We search 10 crystals that contain chlorine for a crystal with a band gap of 3.322 eV, accepting deviations up to 0.100 eV. Each candidate is calculated separately with HSE06@PBE in GPAW. The geometries entering the calculations had been obtained earlier by relaxation with PBE. For every candidate the mean atomic mass is known in advance, and it is given in the table below.

```
candidate     structure  mean atomic mass (u)
Cs2InBiBrCl5       I4mm                    85
Na2LiBr2Cl         P3m1                    41
Li4BrCl3           Cmmm                    27
CdPb2Cl6         I4/mmm                    82
Cs2GaTlCl3F3        R3m                    70
Ag2BrCl            R-3m                    83
SrCaNCl             R3m                    44
CsPbCl3          I4/mcm                    89
Cs2Cd2Br3Cl3      P-6m2                    84
Cs3Ag2Cl5        P4/mmm                    79
```

Since earlier results for crystals that contain chlorine show a smaller band gap mostly accompanying a higher mean atomic mass, this relation serves as a guide in the search.

1. As the first candidate we take Li4BrCl3. Its band gap comes out at 6.565 eV.
2. This is too high, so the next candidate should have a higher mean atomic mass. We choose Cs3Ag2Cl5, whose mean atomic mass is 79 u, and obtain 3.750 eV.
3. The result is above the target, so we continue with Cs2InBiBrCl5, a candidate with a higher mean atomic mass (85 u), and obtain 1.907 eV.
4. From the last two results on a straight line, the target lies at about 80 u in mean atomic mass. The run on CdPb2Cl6 (82 u) gives 3.284 eV.

Since the value falls inside the tolerance, the search ends here with this crystal as the one sought.